Our task is to locate the biaxial strain in the (0001) plane that brings the density of C (P6_3/mmc) to 2.217 g/cm³, within 0.010 g/cm³, by means of LDA calculations in CP2K 2026.2. The search is restricted to the settings at which runs can be performed, namely 0, +1, +2 and +3 %.

The first run, at +1 %, gives 2.296 g/cm³. Because stretching a crystal usually lowers its density, a result that is too high tells us on which side of the current setting to look. The next run uses +2 % and yields 2.246 g/cm³. A linear estimate from the last two results places the target near +2.6 %. We therefore run at +3 %, the nearest setting available, and obtain 2.198 g/cm³. The settings +2 % and +3 % are neighbours, and their results bracket the target of 2.217 g/cm³. Neither result, however, lies within the tolerance. The closer of the two is +3 %, with 2.198 g/cm³. A straight line between the two results reaches the target at about +2.6 %.